Finding the pressure that gives TiN (rock salt) the wanted transverse speed of sound

Our question is this: which pressure brings the transverse speed of sound of TiN (rock salt) to 6.107 km/s, to within 0.008 km/s? To find out, we run calculations with PBEsol in Quantum ESPRESSO 7.5. The available settings are 0, 2.5, 5, 7.5 and 10 GPa, and runs can only be done at these values.

The calculation at 0 GPa comes first and gives 6.091 km/s. Here is what we know so far: the first run used the end of the range, and its value is too low. The remaining settings all lie on one side of it. Trying 2.5 GPa next, we get 6.130 km/s. Between 0 GPa and 2.5 GPa there are no other settings to try, and the target of 6.107 km/s falls between their results. Neither result is within the tolerance, though. The best we have is 0 GPa, at 6.091 km/s. A straight-line estimate puts the target at about 1.0 GPa.